# Which biaxial strain in the (010) plane gives CaZn2CdO4 (Amm2) the wanted minimum direct gap

The minimum direct gap of CaZn2CdO4 (Amm2) is to be brought to 0.667 eV (tolerance 0.010 eV) by varying the biaxial strain in the (010) plane. Each run uses vdW-DF-C09 in SIESTA 5.4.2. Settings that can be run are limited to -1.5, 0, +1.5 and +3 %.

First run at 0 %: 0.860 eV.

Too high. One run does not show which way to go, so a second run at +1.5 %: 0.770 eV.

A straight line through the last two runs reaches the target at about +3.2 %. Nearest available setting +3 %: 0.666 eV.

That meets the target 0.667 eV within tolerance. Search stopped after three runs.

Runs, in chronological order:

| strain (%) | minimum direct gap (eV) |
|---|---|
| 0 | 0.860 |
| 1.5 | 0.770 |
| 3 | 0.666 |